**Screening of crystals of space group F-43m that contain oxygen with respect to formation energy**

For a set of 13 crystals of space group F-43m that contain oxygen, a candidate with a formation energy of -1.51 eV/atom, within 0.05 eV/atom, was sought. The calculations were performed with VASP 6.6.1 and r2SCAN, one candidate at a time.

Below, the mean nearest-neighbour distance known from earlier calculations is tabulated for each of the candidates.

| candidate | mean nearest-neighbour distance (Å) |
|---|---|
| BeWO4 | 1.64 |
| SrLaTiFeO6 | 2.11 |
| BaSrHfSnO6 | 2.23 |
| LiLaHfTiO6 | 2.12 |
| ZnSO4 | 1.53 |
| BaSrHfTiO6 | 2.16 |
| KBaNbSnO6 | 2.18 |
| SrCaHfTiO6 | 2.13 |
| BaSrHfVO6 | 2.13 |
| KSrNbPO6 | 1.95 |
| KBaZrNbO6 | 2.19 |
| SnSiO4 | 1.66 |
| KNbZnWO6 | 2.12 |

For crystals of space group F-43m that contain oxygen, earlier results indicate that the formation energy is mostly lower when the mean nearest-neighbour distance is larger. This relation was applied in selecting the candidates. The first candidate was KBaNbSnO6, for which a formation energy of -2.67 eV/atom was obtained. This result is too low, so a crystal with a smaller mean nearest-neighbour distance was chosen next: SnSiO4, whose mean nearest-neighbour distance is 1.66 Å. It gave -2.18 eV/atom. Since the value fell short of the target, ZnSO4, with a smaller mean nearest-neighbour distance of 1.53 Å, was calculated next, yielding -1.52 eV/atom. This crystal matches the target of -1.51 eV/atom within the tolerance and was accordingly taken as the result of the search.